# Tuning the volume per atom of La3Ti2N3O4 (I-4m2) through the pressure

To find the pressure at which La3Ti2N3O4 (I-4m2) attains a volume per atom of 12.373 Å³, within 0.030 Å³, we performed a series of LDA calculations with CP2K. Since runs are possible only at 0, 4, 8 and 12 GPa, the answer is restricted to these values.

The first calculation, at 0 GPa, gives 12.838 Å³.

It is known that pressure lowers the volume per atom. As the current result was too high, this pointed to 8 GPa as the next setting, and the run there gave 12.373 Å³. This is close enough to the target of 12.373 Å³ to fall within the tolerance, which ended the search.